This section looks for the biaxial strain in the (001) plane at which the minimum direct gap of TiO2 (I4_1/amd) is 2.31 eV, within 0.01 eV. All runs use PBEsol in FLEUR MaX-R8.1. All calculations start from structures relaxed with PBE. The accessible settings are limited to -1.2, 0, +1.2 and +2.4 %, and no intermediate values can be run.

A first run at +2.4 % yields 2.26 eV.

With the first run at the end of the available range and its result too low, all remaining candidates lie on one side. 0 % is tried next and gives 2.38 eV.

Using a straight line through the last two runs, the estimate is about +1.4 %. The nearest setting, +1.2 %, yields 2.31 eV.

That result lies within the tolerance, so the search stops here after three runs.